The task is to find which of 10 crystals that contain oxygen has a minimum direct gap of 4.7 eV, within 0.2 eV. The minimum direct gap is calculated for one candidate at a time with r2SCAN in GPAW. Earlier calculations provide the formation energy for every candidate, as given in the following table.

```
candidate   structure  formation energy (eV/atom)
Ca2ZrSnO6       Fm-3m                      −2.904
LuYAl2O6           R3                      −3.381
Ca2HfSnO6        C2/m                      −3.053
ScPb2BiO6        Amm2                      −1.750
HfTi2Pb3O9       Cmmm                      −2.567
Al2O3            Cmcm                      −2.977
MgGe2O5           P-1                      −2.110
Cd2SiH2O5        Imm2                      −1.667
K2WOF4           Cmcm                      −2.513
ZrHfSn2O8          P2                      −2.792
```

For crystals that contain oxygen, previous results indicate that the minimum direct gap is mostly smaller when the formation energy is higher. This is used to order the candidates. The search began with LuYAl2O6. Its minimum direct gap came out as 5.0 eV. As the value is too high, the search moved to a higher formation energy, choosing Ca2HfSnO6 (−3.053 eV/atom). The calculation gave 4.8 eV. The result matches the target of 4.7 eV, so this is the crystal that was looked for. The search took two runs.